## Which pressure brings Ta2ZnO6 (C2/m) to the target minimum direct gap?

The aim is to find the pressure at which Ta2ZnO6 (C2/m) reaches a minimum direct gap of 6.60 eV, to within 0.03 eV. We use PBE0@PBE calculations, run in GPAW. The crystal structures used here had been relaxed beforehand with PBEsol. Calculations are only available at the following settings: 0, 5, 10, 15 and 20 GPa.

The first run, at 20 GPa, gives 6.15 eV.

A first run at the outermost setting gave a value that was too low. The only way to go from there is toward the other end, so we tried 15 GPa next and got 6.33 eV.

That moved in the right direction, though not far enough. The next run is at 10 GPa, further on, and gives 6.48 eV.

The linear estimate from the last two runs is about 6.0 GPa. The nearest setting we can use is 5 GPa, and it gives 6.61 eV.

This is close enough to the target of 6.60 eV, and the search ends after four runs.